Calculations at the LDA level in Quantum ESPRESSO 7.5 were used to locate the thickness of a film with (0001) faces at which LiNbO3 (R-3) attains a minimum direct gap of 4.102 eV, to within 0.006 eV. Runs can be carried out only at 4.6, 9.2, 13.9 and 18.5 Å, with no intermediate settings.

The search starts at 9.2 Å with a result of 4.037 eV.

This falls below the target, so a second run at 18.5 Å was needed to see which way to proceed, and it gives 3.977 eV.

The value moved away from the target. Going in the opposite direction, to 4.6 Å, gives 4.099 eV.

This value is within the tolerance, so the search ends after three runs.